Which of 12 crystals of space group P-3m1 has a shear modulus of 40.94 GPa, within 0.50 GPa? The shear modulus is calculated with PBE+D3(BJ) in the unnamed code, one candidate at a time. Candidates and their volume per atom, known from earlier calculations:

\begin{tabular}{lr}
\hline
candidate & volume per atom (Å³) \\
\hline
Zr3Hf4TiS16 & 21.3 \\
Nb2SnS6 & 19.7 \\
HfTiSe4 & 22.4 \\
ZrHf4Ti3S16 & 20.4 \\
Bi3Te2Se & 32.1 \\
VSnSe4 & 22.4 \\
Re2TeSe3 & 20.1 \\
NiO2 & 10.1 \\
In2SeS & 27.9 \\
HfTiTe4 & 26.8 \\
Bi3Te2S & 31.2 \\
HfTiS4 & 20.0 \\
\hline
\end{tabular}

Earlier results show a pattern for crystals of space group P-3m1. Those with a larger volume per atom mostly have a lower shear modulus, which guides the next pick.

The search starts with Nb2SnS6, which gives 31.85 GPa. Below the target. A smaller volume per atom is tried with NiO2 (10.1 Å³), which gives 41.05 GPa. This crystal is the one looked for, found after two runs.